In search of the right share of Li replaced by Na: the volume per atom of Li2O (antifluorite)

For Li2O (antifluorite), I searched for the share of Li replaced by Na that sets its volume per atom to 12.8 Å³, within 0.2 Å³, using PBEsol+D3(BJ) in SIESTA 5.4.2. The settings available to me were limited to 0, 25, 62.5, 87.5 and 100 %.

At 100 %, the result is 13.5 Å³.

At the edge of the available range, the first setting gives a value above the target. The search is thus restricted to one side. Setting 87.5 % is tried next and yields 12.9 Å³.

This falls within the tolerance, and I stopped there.